Which strain along [1-100] under uniaxial stress gives BaSi2 (P6/mmm) a Fermi velocity of 5.48 ×10⁵ m/s, within 0.01 ×10⁵ m/s? Runs with PBEsol in GPAW are used to find it. Runs are available only at -1, -0.5, 0, +0.5 and +1 %.

Run one is at 0 % and gives 5.54 ×10⁵ m/s.

This is too high. One run does not show which way to go, so a second run is made at +0.5 %. It gives 5.51 ×10⁵ m/s.

A straight line through the last two runs reaches the target at about +1.00 %. The nearest available setting is +1 %. It gives 5.48 ×10⁵ m/s.

This is within the tolerance of the target, so the search stops.